We look for the biaxial strain in the (0001) plane that brings the density of ZrCo6Ge6 (P6/mmm) to 8.587 g/cm³, to within 0.020 g/cm³, calculating with PET-MAD-S 1.6 in UPET. Calculations were possible only at 0, +1, +2 and +3 %.

At 0 %, the first calculation gives 8.730 g/cm³. The value so far is too high. Since stretching a crystal usually lowers its density, the next setting should lie on the side that corrects this, so we try +2 %, which gives 8.460 g/cm³.

A linear estimate from the last two runs puts the target near +1.1 %, so we run at +1 %, the closest setting available, and get 8.592 g/cm³. The result is within the tolerance, so the search is complete after three runs in total.